### Finding the biaxial strain in the (0001) plane that gives WMo3N4 (P6_3mc) a chosen density

The task: find the biaxial strain in the (0001) plane at which WMo3N4 (P6_3mc) has a density of 10.73 g/cm³, within 0.03 g/cm³. We calculate with r2SCAN in the unnamed code. The answer has to come from a fixed set of settings, because runs are possible only at -2, -1, 0, +1 and +2 %.

At -2 %, our first run yields 11.20 g/cm³. So far the result is too high. We know that stretching a crystal usually lowers its density. This points us to -1 %, and the run there gives 11.04 g/cm³.

The last two runs, joined by a straight line, put the target at about +0.9 %. We take +1 % as the nearest setting and find 10.74 g/cm³. The result matches 10.73 g/cm³ within the tolerance, which ends the search.

Here are all the runs from this section, in the order we carried them out.

| strain (%) | density (g/cm³) |
|---|---|
| -2 | 11.20 |
| -1 | 11.04 |
| 1 | 10.74 |